## Searching among crystals that contain tungsten for a target density of states near the Fermi level

Which of 12 crystals that contain tungsten has a density of states near the Fermi level of 0.166 states/eV per atom, within 0.030 states/eV per atom, is settled here by calculating the candidates one after another with PBEsol in CP2K. For all candidates, the known mean atomic mass is given in the following table.

```
candidate         structure  mean atomic mass (u)
WMoGe                 I-4m2                 117.5
TiTaW2              Heusler                 149.1
TiWC2                 P-6m2                  63.9
TaW2                   Fmmm                 182.9
LiWO3      cubic perovskite                  47.8
VW3                   Fm-3m                 150.6
CoWGe                P3_112                 105.1
Nb3Ga2W3                R32                 121.2
Zn2FeW               P4/mmm                  92.6
Nb2WCN2                  Pm                  68.3
Ta3VWC5                Imm2                  83.8
WSiC2                P6_3mc                  59.0
```

Earlier results for crystals that contain tungsten show that those with a higher mean atomic mass mostly have a higher density of states near the Fermi level. This guides the choice among the candidates. With CoWGe as the first candidate, the result is 0.826 states/eV per atom. With the value too high, LiWO3 follows, having a lower mean atomic mass of 47.8 u. It gives 0.191 states/eV per atom. Since the result is close enough to the target of 0.166 states/eV per atom, this is the crystal sought, found after two runs.